Control of minimum direct gap in InAlN2 (R-3m) by biaxial strain in the (0001) plane

Using GPAW at the GLLB-SC level, we search for the biaxial strain in the (0001) plane at which InAlN2 (R-3m) attains a minimum direct gap of 3.625 eV, to within 0.009 eV. The calculations employ structures relaxed in advance with PBEsol. No settings other than -0.5, 0, +0.5 and +1 % were included in the calculations.

An initial run at +0.5 % yields 3.530 eV.
The value is too low. Since one run alone does not show which way to proceed, a further run is made at 0 %, which yields 3.587 eV.
A linear estimate from the two latest runs gives approximately -0.33 %. Running at the nearest available setting, -0.5 %, yields 3.630 eV.
As this matches 3.625 eV within the tolerance, the procedure is complete after three runs.